Which of the crystals that contain indium has the wanted Young's modulus

This entry looks for a Young's modulus of 35 GPa, to within 3 GPa, among 13 crystals that contain indium, calculating one candidate at a time with PET-OMAD-S in UPET. Previous calculations give these formation energies for the candidates.

```
candidate,structure,formation energy (eV/atom)
Ga5InAs4P2,Pm,-0.3017
Al2In2Sb3As,Pmm2,-0.1275
Ga3In2SbAs4,R3m,-0.2051
InAlSb2,R3m,-0.0835
ScInN2,Pna2_1,-0.8925
Al2In2SbAs3,Fmm2,-0.2382
YScIn2N4,C2/m,-0.8961
Ga4InSb3As2,R3m,-0.1335
AlGaIn2Sb4,I-4,-0.0941
VInCd2As4,I-4,0.0126
NaInSi,P4/nmm,0.0518
Al3In2As2P3,R3m,-0.3606
AlIn2Sb2P,Imm2,-0.1234
```

Guiding the choice: in earlier results for crystals that contain indium, those with a higher formation energy mostly had a lower Young's modulus.

The search starts with AlGaIn2Sb4, whose Young's modulus comes out at 58 GPa. The result lies above the target, so the search moves to a higher formation energy. VInCd2As4, at 0.0126 eV/atom, gives 36 GPa. This is the crystal we were looking for, so the search stops here.